Given 14 crystals that contain germanium, we look for one whose longitudinal speed of sound equals 4.48 km/s within 0.20 km/s, calculating candidates one by one with PET-OMAD-S in UPET.

The mean nearest-neighbour distance of each candidate is known from earlier calculations and is listed below.

```
candidate,structure,mean nearest-neighbour distance (Å)
Pt6Si2Ge,Fmmm,2.4728
Ge9Sn4C3,P3m1,2.2393
Ge2SnPb2,R3m,2.6980
SiGe2,fluorite,2.6484
Al3Ru4Ge,Im-3m,2.5742
Pt6Si2Ge,P-6,2.4537
Si3Ge7C2,Cm,2.1876
ZrSi4GeN8,F-43m,1.8976
ZnPtGe2,P-3m1,2.5427
Ge3Sn3N8,C2,1.8880
ZnGeN2,R-3m,2.0770
Ge2SnN4,Imma,1.9594
Hg2GeSe4,Aem2,2.4794
HfGeSe,P4/nmm,2.7141
```

The choice is guided by a trend seen in earlier results for crystals that contain germanium: a larger mean nearest-neighbour distance mostly comes with a lower longitudinal speed of sound.

We begin with SiGe2 and obtain 3.77 km/s. The result is below target, so a smaller mean nearest-neighbour distance is called for. ZnPtGe2 has 2.5427 Å and comes out at 3.28 km/s. Contrary to the expected trend, ZnPtGe2 lies further from the target. The mean nearest-neighbour distance alone does not decide the outcome, and we proceed. A smaller mean nearest-neighbour distance is sought in the next candidate because the last result lies below the target. This leads to Pt6Si2Ge (P-6), with 2.4537 Å, which gives 4.12 km/s. This is too low, so a crystal with a smaller mean nearest-neighbour distance is tried next: Ge9Sn4C3, whose mean nearest-neighbour distance is 2.2393 Å. It gives 4.58 km/s. The result meets the target of 4.48 km/s, so this is the crystal that was looked for.